### Finding a crystal with a set change in volume per atom among lanthanum-doped crystals

Using r2SCAN in the unnamed plane-wave code, I calculate the change in volume per atom of one candidate at a time, looking among 13 lanthanum-doped crystals for a value of -2.477 % within 0.300 %.

Earlier calculations give the distance to the site's neighbours of each candidate:

```
candidate  crystal structure                      defect  mean distance to neighbours (Å)
MgZn2O3                 Pmm2  La-doped, cell of 48 atoms                           2.2671
CaCu2O3                 Pmmn  La-doped, cell of 48 atoms                           2.4517
ThIr2            cubic Laves  La-doped, cell of 24 atoms                           3.2239
Y                        fcc  La-doped, cell of 27 atoms                           3.6310
YB2C2                 P4/mbm  La-doped, cell of 40 atoms                           2.7788
WN                   WC type  La-doped, cell of 36 atoms                           2.4687
Mg2Zn3O5                R-3m  La-doped, cell of 40 atoms                           2.3131
HfB2                  P6/mmm  La-doped, cell of 54 atoms                           2.6147
ThB6                   Pm-3m  La-doped, cell of 28 atoms                           3.0291
ThPdSn          half-Heusler  La-doped, cell of 24 atoms                           3.0117
TaIrO4                Pmn2_1  La-doped, cell of 24 atoms                           2.3644
AcBa3               P6_3/mmc  La-doped, cell of 24 atoms                           4.1925
ThOs2B2                 Fddd  La-doped, cell of 30 atoms                           3.0371
```

For lanthanum-doped crystals, earlier results show distance to the site's neighbours and change in volume per atom mostly moving in opposite directions: a larger distance to the site's neighbours usually means a smaller change in volume per atom. I pick candidates accordingly.

I start with La-doped WN, which gives 8.025 %.

Above the target, so the next candidate should have a larger distance to the site's neighbours. La-doped AcBa3, at 4.1925 Å, gives -2.320 %.

At -2.320 %, La-doped AcBa3 meets the target of -2.477 %, after two runs.